Finding the strain along [1-100] under uniaxial stress that gives TiTaC2 (R-3m) a target volume per atom

We search for the strain along [1-100] under uniaxial stress at which the volume per atom of TiTaC2 (R-3m) reaches 10.305 Å³ within 0.010 Å³, computing each run with PET-OMAD-S in UPET 0.3.1. We restrict the calculations to the settings -2.4, -1.2, 0, +1.2 and +2.4 %, since the setup admits no others.

We start at 0 % and obtain 10.421 Å³. So far the value is too high. We know that stretching a crystal usually gives it more volume. The next run therefore uses −1.2 % and returns 10.363 Å³. A straight line through the two latest runs points to about −2.4 %. The closest available setting, −2.4 %, returns 10.306 Å³. The result meets the target of 10.305 Å³ within the tolerance, so the search stops here.

We collect every run from the steps above in the following table, in the order of execution.

```
strain (%)  volume per atom (Å³)
0                         10.421
−1.2                      10.363
−2.4                      10.306
```